## Selection of crystals of space group Pmmn with a given density

Among 10 crystals of space group Pmmn, a crystal with a density within 0.3 g/cm³ of 10.1 g/cm³ is sought. Each candidate is calculated in turn with PBE, using VASP. The known mean atomic mass of the candidates is as follows.

| candidate | mean atomic mass (u) |
|---|---|
| Sr2Br | 85 |
| NaF | 21 |
| GaAlN2 | 31 |
| Ag | 108 |
| SnO | 67 |
| Zr2PdSi4Ge | 59 |
| TaAs3 | 101 |
| SrScS2 | 49 |
| TaN | 97 |
| Al | 27 |

Earlier results for crystals of space group Pmmn show that those with a higher mean atomic mass mostly have a higher density. This trend guides the choice of candidates.

The search begins with Zr2PdSi4Ge. Its density is 5.7 g/cm³. The result falls short of the target. The next candidate therefore has a higher mean atomic mass: TaAs3 (101 u), which gives 9.0 g/cm³. The value is too low, so we turn to Ag, whose mean atomic mass is higher at 108 u. Its result is 10.1 g/cm³. The crystal matches the target value 10.1 g/cm³ within the tolerance, which ends the search.